Which of 11 crystals of space group I4mm that contain oxygen reaches a density of 7.7 g/cm³, within 0.1 g/cm³? We answer this with SevenNet-0 in SevenNet, calculating one candidate at a time. The table below lists the mean atomic mass of each candidate, which is already known.

| candidate | mean atomic mass (u) |
|---|---|
| HfTiGe2O6 | 46.8 |
| LaMgInO4 | 48.9 |
| Zr3HfPb4O12 | 73.6 |
| LuMgAlO4 | 41.5 |
| K2La2Zr3SnO12 | 47.0 |
| Sr2CaHf2O7 | 57.0 |
| CuSnO2 | 53.6 |
| Ba3SrZr2Pb2O12 | 64.4 |
| Sr3ZrOsO7 | 54.7 |
| Sr3HfTiO7 | 50.1 |
| Sr3HfRuO7 | 54.5 |

Earlier results for crystals of space group I4mm that contain oxygen show that those with a higher mean atomic mass mostly have a higher density. This guides the choice among the candidates.

For Sr3HfRuO7, the first candidate, the calculation yields 6.3 g/cm³. To raise the value, the next candidate is Zr3HfPb4O12, with a higher mean atomic mass of 73.6 u. It gives 8.1 g/cm³. Since the value is too high, we move to a lower mean atomic mass and calculate Ba3SrZr2Pb2O12 (64.4 u), which yields 6.8 g/cm³. The results so far and the search rule suggest that the wanted crystal should have a mean atomic mass between 64.4 u and 73.6 u. No untried candidate falls in this range, so the search stops here. Across three runs, the closest value is 8.1 g/cm³, for Zr3HfPb4O12.